Among 10 crystals with the rutile structure, one with a minimum direct gap of 2.850 eV, within 0.200 eV, is sought. Candidates are calculated one at a time with HSE06 in VASP 6.6.1. Before these calculations, all structures had been relaxed with PBE.

Known for all candidates is the mean atomic mass, listed here:

<table>
<tr><th>candidate</th><th>mean atomic mass (u)</th></tr>
<tr><td>MnF2</td><td>31.0</td></tr>
<tr><td>PbBr2</td><td>122.3</td></tr>
<tr><td>HfO2</td><td>70.2</td></tr>
<tr><td>CoF2</td><td>32.3</td></tr>
<tr><td>ZnF2</td><td>34.5</td></tr>
<tr><td>PbI2</td><td>153.7</td></tr>
<tr><td>CdF2</td><td>50.1</td></tr>
<tr><td>MgF2</td><td>20.8</td></tr>
<tr><td>CaF2</td><td>26.0</td></tr>
<tr><td>NiF2</td><td>32.2</td></tr>
</table>

Earlier results for crystals with the rutile structure show that those with a higher mean atomic mass mostly have a smaller minimum direct gap, and this guides the choice.

Calculated first, MgF2 gives a minimum direct gap of 9.155 eV. The result is too high. Next is PbI2, whose mean atomic mass is higher at 153.7 u, and it gives 2.898 eV. It is therefore the crystal that was sought, and no further candidates need checking.